**Setting the band gap of Sb2S3 (single layer) by means of share of S replaced by Se**

The task is to find the share of S replaced by Se at which the band gap of Sb2S3 (single layer) reaches 0.86 eV, within 0.02 eV. Calculations with PBEsol+D3(BJ) in GPAW answer this. These calculations start from structures relaxed with PBEsol. Calculations are available only at 0, 16.7, 66.7, 83.3 and 100 %.

The first run is at 16.7 %. It gives 1.13 eV. This value is too high. One run does not show which way to go. A second run is therefore made at 66.7 %. It gives 1.03 eV. The last step brought the value closer but not close enough. The search continues to 83.3 %. The result is 0.97 eV. Further in the same direction lies 100 %. The run there gives 0.86 eV. The tolerance is met. The search took four runs in total.